This page records a search among 13 crystals that contain oxygen for a degree of spin polarisation near the Fermi level of 55.7 %, with a tolerance of 4.0 %. Each candidate is calculated in turn with LDA in Quantum ESPRESSO 7.5. The geometries used here come from an earlier relaxation with PBE.

We already have the mean atomic mass for all the candidates. It is given in the table below.

| candidate | mean atomic mass (u) |
|---|---|
| Li4MoO4 (I4/m) | 21 |
| CoSbO4 (I-4m2) | 41 |
| TiVO4 (I-4m2) | 27 |
| BaRu2PbO6 (I-42m) | 64 |
| BaRu2PbO6 (Imm2) | 64 |
| TiRuO4 (Cmmm) | 35 |
| CoCuGe2O6 (R3) | 36 |
| Ba2HfCrO6 (P4/mmm) | 60 |
| BaSrRu2O6 (Imm2) | 52 |
| CuSO4 (F-43m) | 27 |
| Sr2MnPtO6 (P4/mmm) | 52 |
| Sr2FeOsO6 (P4/mmm) | 52 |
| Sr2FePtO6 (P4/mmm) | 52 |

The choice is guided by earlier results for crystals that contain oxygen, in which candidates with a higher mean atomic mass mostly have a lower degree of spin polarisation near the Fermi level. For TiVO4, the first candidate, the calculated degree of spin polarisation near the Fermi level is 86.8 %. This is above the target, so we move to a crystal with a higher mean atomic mass, namely CoSbO4 (41 u), which gives 53.8 %. This is the crystal we were looking for, so the search ends here.